**The defect formation energy of point defects in crystals that contain sodium and the search for a wanted value**

The task is to find one of 9 point defects in crystals that contain sodium whose defect formation energy is 0.552 eV, within 0.100 eV. The defect formation energy is obtained from calculations with SevenNet-0 in SevenNet 0.13.0, made for a single candidate at a time.

Earlier calculations provide the outward shift of the neighbours for every candidate, as collected below.

```
candidate    crystal structure                                                       defect  mean outward shift of neighbours (Å)
NaCd3                    Fm-3m                                 Na vacancy, cell of 31 atoms                                  −0.4
Na3CaLuSe4               P-43m                          Na-on-Ca antisite, cell of 36 atoms                                   0.0
Na5AgF6                   P2/m                    F vacancy (site 3 of 4), cell of 23 atoms                                   0.2
NaScNCl                    R3m                          Sc-on-Na antisite, cell of 52 atoms                                  −0.2
Na4AuPd3Pb4               C222                          Pd-on-Na antisite, cell of 24 atoms                                  −0.1
Na2CuF4                 P2_1/c                    F vacancy (3-fold site), cell of 27 atoms                                   0.2
NaRhO2                    R-3m                                 Na vacancy, cell of 27 atoms                                   0.1
Na2AuSn                  F-43m  Au-on-Na antisite (next to 4 Na and 4 Sn), cell of 32 atoms                                  −0.1
Na3As                 P6_3/mmc                          Na-on-As antisite, cell of 24 atoms                                   0.2
```

Earlier results for point defects in crystals that contain sodium show that those with a larger outward shift of the neighbours mostly have a higher defect formation energy as well, and this guides the choice among the candidates.

1. The search starts with the Na-on-Ca antisite in Na3CaLuSe4, and the result is 1.042 eV.
2. To bring the result down, a crystal with a smaller outward shift of the neighbours is chosen, namely the Pd-on-Na antisite in Na4AuPd3Pb4 at −0.1 Å, and it yields 0.617 eV.

This is the crystal that was sought, and the search ends here.